We look for the strain along [001] under uniaxial stress that gives YAs (rock salt) a mean nearest-neighbour distance of 2.832 Å, within 0.003 Å. Each run is a PBEsol calculation in VASP 6.6.1. Runs were possible at a fixed set of settings only. These were -2.25, -1.5, -0.75 and 0 %.

The first run is at 0 %. It gives 2.875 Å. It is known that stretching a crystal usually moves its atoms apart. With the value too high, the search turns to -0.75 %. The result there is 2.853 Å.

Draw a straight line through the last two points. It reaches the target near -1.47 %. At -1.5 %, the nearest option, the result is 2.832 Å. That meets the target of 2.832 Å, so the search is over.